For TaPbS2 (P6_3/mmc), the biaxial strain in the (0001) plane giving a mean nearest-neighbour distance of 2.597 Å, to within 0.001 Å, was sought through a series of calculations with PBE in CP2K 2026.2. The runs were restricted to the following settings: -2.4, -1.6, -0.8 and 0 %.

The run at 0 % came first and gave 2.605 Å.

−0.8 % was tried next and gave 2.601 Å. It had been chosen because the value was too high and because stretching a crystal usually moves its atoms apart.

A straight line through the last two runs reached the target at about −1.60 %. The nearest available setting, −1.6 %, gave 2.597 Å.

This met the tolerance, and the search stopped after three runs.